At which strain along [0001] under uniaxial stress does the density of Cu (hcp) reach 9.28 g/cm³, within 0.01 g/cm³? This is answered by calculations with PET-MAD-S 1.6 in UPET. The possible settings for a run are limited to -1.6, -0.8, 0, +0.8 and +1.6 %, so the answer has to be found among these values.

The first run, at +1.6 %, gives 9.14 g/cm³. So far the result is too low. It is known that stretching a crystal usually lowers its density. The search therefore continues with +0.8 %, and the calculation returns 9.18 g/cm³. The direction was right and the step too short, so 0 % is tried next and yields 9.22 g/cm³. The last step was not yet far enough. The next setting, −1.6 %, lies beyond it and gives 9.29 g/cm³. This is within tolerance: −1.6 % gives 9.29 g/cm³, close enough to 9.28 g/cm³. That concludes the search after four runs.